### Exercise: choosing among crystals of space group R3m by lattice thermal conductivity at 300 K

Among 10 crystals of space group R3m, we seek a lattice thermal conductivity at 300 K of 15 W/(m K), within 1 W/(m K). Each trial is one PBEsol calculation in VASP 6.6.1.

Below, transverse speed of sound for each candidate, taken from earlier calculations.

| candidate | transverse speed of sound (km/s) |
|---|---|
| Zn5TeSeS3 | 2.482 |
| AlGa4Sb5 | 2.409 |
| Al3Ga2As3P2 | 3.365 |
| Ga5Sb3P2 | 2.663 |
| AlInP2 | 3.201 |
| AlGa2In2Sb5 | 2.130 |
| AlGaSbAs | 2.634 |
| Al3GaInSb5 | 2.381 |
| Al5Sb3P2 | 3.017 |
| AlIn4As5 | 2.310 |

Use the trend found earlier for crystals of space group R3m: a higher transverse speed of sound mostly means a higher lattice thermal conductivity at 300 K.

Candidate 1 is Al5Sb3P2, which gives 20 W/(m K). To bring the value down, we choose a lower transverse speed of sound. Ga5Sb3P2 has 2.663 km/s and gives 15 W/(m K). This is the one looked for. It agrees with 15 W/(m K) within the tolerance.